**AlWO4 (Cmmm): setting the lattice parameter c by share of O replaced by S**

Target: a lattice parameter c of 2.92 Å for AlWO4 (Cmmm), within 0.03 Å. The setting varied is share of O replaced by S, and each run uses AM05 in SIESTA 5.4.2. Calculations are restricted to 0, 12.5, 62.5, 87.5 and 100 %, with no values in between.

First run: 3.41 Å at 100 %. The search began at one end of the range, where the value came out too high. Moving to the only side left, 62.5 % gives 3.14 Å. From the last two runs, a linear estimate places the target at roughly 32 %. The run at 12.5 %, the nearest setting, yields 2.92 Å. The result is close enough to the target, and no further runs are needed.